For TiSi (Pnma), the mean nearest-neighbour distance depends on the biaxial strain in the (001) plane. Runs with PET-OMat-S in UPET find the biaxial strain in the (001) plane that gives 2.4559 Å, within 0.0020 Å. Runs are possible only at -2.25, -1.5, -0.75 and 0 %.

Start at 0 %. The run gives 2.4878 Å. Result so far: too high. From physics, stretching a crystal usually moves its atoms apart. The search therefore continues with −1.5 %, which gives 2.4684 Å. A linear estimate from the last two runs gives about −2.47 %. The run is made at −2.25 %, the nearest setting. Result: 2.4561 Å. This is within the tolerance. The search ends.